# Target change in volume per atom for AlGa2InSb4 (Cm): search over pressure

The pressure is sought at which AlGa2InSb4 (Cm) has a change in volume per atom of -10.35 %, to within 0.40 %. The change in volume per atom is calculated with PET-OMat-S using UPET. Calculations are available only at the following settings: 1.5, 3, 4.5 and 6 GPa.

Run 1 is made at 4.5 GPa and gives -8.26 %. The value is too high. One run does not indicate the direction, so a second run follows at 6 GPa, giving -10.33 %. This is within the tolerance, and the search was stopped after two runs.